## Identifying a crystal with a given isotopically pure lattice thermal conductivity at 300 K among crystals that contain calcium

Sequential PET-MAD-S 1.6 calculations in UPET are used to identify, among 12 crystals that contain calcium, a crystal with an isotopically pure lattice thermal conductivity at 300 K of 8.68 W/(m K) within 0.50 W/(m K). Previously calculated transverse speeds of sound for all candidates are as follows.

\begin{tabular}{lrr}
\hline
candidate & structure & transverse speed of sound (km/s) \\
\hline
CaHgF4 & P4/mmm & 2.238 \\
CaO & rock salt & 4.808 \\
CaSe & rock salt & 3.045 \\
CaCd2As2 & P-3m1 & 2.303 \\
CaTe & rock salt & 2.490 \\
CaHgF4 & P4/nmm & 2.198 \\
CaIn2O4 & spinel & 2.736 \\
Ca3PCl3 & Pm-3m & 3.557 \\
Sr3CaS4 & Pm-3m & 3.279 \\
CaCd2P2 & P-3m1 & 2.680 \\
Ca3AsCl3 & Pm-3m & 3.247 \\
BaCa2Sb2 & P-3m1 & 2.205 \\
\hline
\end{tabular}

For crystals that contain calcium, a higher isotopically pure lattice thermal conductivity at 300 K is mostly found together with a higher transverse speed of sound, according to earlier results. Candidates are chosen accordingly.

1. Initial candidate: BaCa2Sb2, with 2.82 W/(m K).
2. The last value lies below the target. Moving to a higher transverse speed of sound, CaIn2O4 (2.736 km/s) is calculated, and 14.16 W/(m K) is obtained.
3. A linear estimate in transverse speed of sound gives about 2.479 km/s. The best match left is CaTe (2.490 km/s), with 8.88 W/(m K).

As this result lies within tolerance of the target value, this crystal is the one sought.